The aim is to find the thickness of a film with (001) faces at which ScN (rock salt) has an ionisation energy of 3.499 eV, within 0.008 eV. Method: PBE in VASP. Runs are possible only at the following settings: 4.5, 6.8, 9 and 11.3 Å.

Starting at 9 Å gives 3.519 eV. The value is above the target. With one run the direction is unknown, so a second run follows at 11.3 Å. It gives 3.547 eV. The last step moved away from the target, so the search turns to 6.8 Å on the other side. It gives 3.498 eV. This meets the target of 3.499 eV within the tolerance, and the search ends after three runs.